Task: find the biaxial strain in the (001) plane that gave TaNb6 (I4/mmm) a mean nearest-neighbour distance of 2.8579 Å, to within 0.0009 Å. The calculations were done with r2SCAN in the unnamed code. Calculations were limited to the settings 0, +0.8, +1.6 and +2.4 %.

We began at +1.6 % and obtained 2.8718 Å. Given a value that was too high, and given that stretching a crystal usually moves its atoms apart, the search moved to +0.8 %. The calculation returned 2.8646 Å. A straight line through the last two runs reached the target at about +0.06 %. The nearest available setting was 0 %, which gave 2.8584 Å. This was within the tolerance of the target, and the search ended after three runs.